Finding the biaxial strain in the (001) plane that gives Zn2Fe3Co3C2 (P4mm) a set strain normal to the plane

The question is which biaxial strain in the (001) plane brings the strain normal to the plane of Zn2Fe3Co3C2 (P4mm) to 1.1 %, within 0.1 %. Each run uses PBEsol in VASP 6.6.1. The search is limited to runs at -2, -1, +1 and +2 %.

At -1 %, the result is 0.5 %. The value so far is too low. Since a crystal that is stretched in a plane usually gets thinner across it, the next run uses -2 %, which gives 1.0 %. That meets the target of 1.1 % within tolerance. The search stops here, after two runs.